Target: a density of 7.76 g/cm³ for HgTe (zinc blende), within 0.04 g/cm³. To get there, the pressure is changed and each run is calculated in VASP with PBE. Runs can be done only at 0, 1, 2, 3 and 4 GPa.

The first setting tried is 0 GPa, which gives 7.39 g/cm³. Current value too low. As pressure raises the density, 2 GPa is the setting to try now. It gives 7.78 g/cm³. This meets the target of 7.76 g/cm³. Search ends.